### Finding the biaxial strain in the (10-10) plane that gives SrRu2O6 (P-31m) a target density

This search asks at which biaxial strain in the (10-10) plane the density of SrRu2O6 (P-31m) reaches 5.128 g/cm³, within 0.010 g/cm³. PET-MAD-S 1.6 calculations in UPET answer it. For this question, the data set offers runs at -1.6, -0.8, 0, +0.8 and +1.6 % and nowhere else.

The search begins at 0 %, which gives 5.233 g/cm³. The value so far is too high. Since stretching a crystal usually lowers its density, the search moves to +1.6 %, which gives 5.125 g/cm³. This lies within the tolerance, so the search stops. An interpolation between the runs places the exact value of 5.128 g/cm³ near +1.556 %.